**Search among films with (001) faces that contain carbon for a given density of states near the Fermi level**

Among 10 films with (001) faces that contain carbon, the workflow seeks one with a density of states near the Fermi level within 0.02 states/eV per atom of 0.33 states/eV per atom, calculating the density of states near the Fermi level with PBE in VASP for one candidate at a time.

From earlier calculations, the candidates have the following values of mean nearest-neighbour distance:

\begin{tabular}{lrrr}
\hline
candidate & crystal structure & film & mean nearest-neighbour distance (Å) \\
\hline
Hf2Nb3C5(001) & – & 11 Å, Hf at the surface & 2.206 \\
TaNb2C3(001) & I4/mmm & 13.5 Å & 2.181 \\
NbC(001) & rock salt & 17.9 Å & 2.202 \\
Ta4Nb2V3C9(001) & – & 14 Å, Nb at the surface & 2.132 \\
Nb3CN2(001) & Immm & 9.5 Å & 2.138 \\
Zr3CN2(001) & I4/mmm & 7.0 Å & 2.263 \\
ZrHfC2(001) & – & 9 Å, Zr at the surface & 2.288 \\
Hf3CN2(001) & I4/mmm & 20.7 Å & 2.251 \\
WMoC(001) & P2\_1/c & 12.2 Å & 2.090 \\
TiC(001) & rock salt & 13.0 Å & 2.126 \\
\hline
\end{tabular}

Within films with (001) faces that contain carbon, candidates with a larger mean nearest-neighbour distance have mostly shown a lower density of states near the Fermi level in earlier results, which directs the selection.

1. Starting with Ta4Nb2V3C9(001), the result is 0.58 states/eV per atom.
2. To lower the result, Hf3CN2(001) is tried, with a larger mean nearest-neighbour distance of 2.251 Å. It gives 0.23 states/eV per atom.
3. A straight line through the last two results puts the target at a mean nearest-neighbour distance of about 2.217 Å. Of the remaining candidates, Hf2Nb3C5(001) comes nearest (2.206 Å) and gives 0.31 states/eV per atom.

With this crystal the target 0.33 states/eV per atom is met, and the search ends after three runs.